This entry searches 15 crystals of space group R-3m that contain yttrium for a mean nearest-neighbour distance of 3.4595 Å within 0.0400 Å, calculating one candidate at a time by PET-OMAD-S in UPET 0.3.1. For every candidate I already have the mean atomic mass, as the following table shows.

```
candidate  mean atomic mass (u)
YZn                          77
Y                            89
NaYO2                        36
CsYSe2                       95
YSc2In2N5                    48
Lu2YB6                       56
LuY2B6                       46
Y2MgB6                       30
Y6ScAlN8                     45
Y2Sc3N5                      38
Y2HfB6                       47
YTeF                         79
YHf2B6                       57
LaY4N5                       56
Rb3Y2P3                      66
```

The choice is guided by a trend seen earlier for crystals of space group R-3m that contain yttrium. Where the mean atomic mass is higher, the mean nearest-neighbour distance is mostly larger as well. Y2MgB6 comes first and gives 2.0913 Å. Since the result lies below the target, I choose a candidate with a higher mean atomic mass. It is Y (89 u), and the result is 3.4815 Å. With this result the crystal matches the target, and I stop.